Target: a phonon-limited resistivity at 300 K of 7.1 μΩ cm, within 0.9 μΩ cm. Candidates: 15 crystals that contain rhodium. Each is calculated in turn with r2SCAN in the unnamed code.

Known Drude plasma energy, taken from earlier calculations, per candidate:

```json
[
  {"candidate": "TiNbRhMo", "structure": "F-43m", "Drude plasma energy (eV)": 4.0},
  {"candidate": "PdRh2", "structure": "Immm", "Drude plasma energy (eV)": 6.7},
  {"candidate": "NbCo2Rh", "structure": "P4/mmm", "Drude plasma energy (eV)": 4.8},
  {"candidate": "TiRh3", "structure": "Cu3Au type", "Drude plasma energy (eV)": 6.2},
  {"candidate": "Hf2Al3Rh", "structure": "R-3m", "Drude plasma energy (eV)": 4.1},
  {"candidate": "Rh2Ir", "structure": "Immm", "Drude plasma energy (eV)": 8.4},
  {"candidate": "RhIr", "structure": "R-3m", "Drude plasma energy (eV)": 9.9},
  {"candidate": "CuRh2", "structure": "I4/mmm", "Drude plasma energy (eV)": 6.3},
  {"candidate": "SrRhGe3", "structure": "I4mm", "Drude plasma energy (eV)": 4.2},
  {"candidate": "TaAl2Rh", "structure": "P4/mmm", "Drude plasma energy (eV)": 5.4},
  {"candidate": "Al3Rh", "structure": "Cu3Au type", "Drude plasma energy (eV)": 5.5},
  {"candidate": "Al3Rh2Ru", "structure": "P4/mmm", "Drude plasma energy (eV)": 5.0},
  {"candidate": "AlRh2W", "structure": "P4/mmm", "Drude plasma energy (eV)": 5.4},
  {"candidate": "RhRu", "structure": "WC type", "Drude plasma energy (eV)": 7.7},
  {"candidate": "PtRhSi", "structure": "half-Heusler", "Drude plasma energy (eV)": 7.2}
]
```

For crystals that contain rhodium, earlier results indicate that the phonon-limited resistivity at 300 K is mostly lower where the Drude plasma energy is higher. The search uses this to decide which candidate to try.

Hf2Al3Rh is calculated first. It gives 26.8 μΩ cm. Too high, so the search moves to a higher Drude plasma energy. Rh2Ir has 8.4 eV and gives 6.7 μΩ cm. That matches 7.1 μΩ cm. Search done after two runs.